At what biaxial strain in the (10-10) plane does the mean nearest-neighbour distance of Al3InO6 (R3) come to 1.8910 Å, within a tolerance of 0.0010 Å? This is settled by calculations at the PET-MAD-S 1.6+D3(BJ) level in UPET. Calculations are, however, available only at -1.5, -0.75, 0, +0.75 and +1.5 %, so the answer must be drawn from these settings alone.

Starting at 0 %, one obtains 1.8875 Å. It is known that stretching a crystal usually moves its atoms apart. As the result obtained so far is too low, the search moves accordingly to +1.5 %, where the value is 1.8940 Å. On a linear estimate, the target should be met at approximately +0.81 %. The closest setting on offer is +0.75 %, and there the result is 1.8908 Å. The target of 1.8910 Å is thereby met to within the tolerance, and the search stops here.